Among 8 films with (10-10) faces, one was sought with a band gap of 0.4 eV, within 0.1 eV. The PBE+D3 calculations, run in SIESTA 5.4.2, took one candidate at a time.

Below are the candidates together with their mean nearest-neighbour distance, as found in earlier calculations.

```
candidate        crystal structure                     film  mean nearest-neighbour distance (Å)
Zn3Te2S(10-10)                   –   11 Å, S at the surface                                 2.48
ZnTe(10-10)               wurtzite                   11.3 Å                                 2.63
InCuO2(10-10)                 R-3m                    4.8 Å                                 1.90
Sn3N4(10-10)                P6_3/m                    7.6 Å                                 2.06
CuI(10-10)                wurtzite                    3.7 Å                                 2.57
InN(10-10)                wurtzite                   12.3 Å                                 2.15
Zn3Te2Se(10-10)                  –  11 Å, Se at the surface                                 2.54
ZnO(10-10)                wurtzite                    5.6 Å                                 1.91
```

Among films with (10-10) faces, a larger mean nearest-neighbour distance had mostly gone together with a larger band gap in earlier results. The search made use of this.

The first candidate was ZnTe(10-10), with a band gap of 1.9 eV. That was too high, so the next candidate had a smaller mean nearest-neighbour distance: InN(10-10), with 2.15 Å. It gave 0.3 eV. With that result, the search had found its crystal after two runs.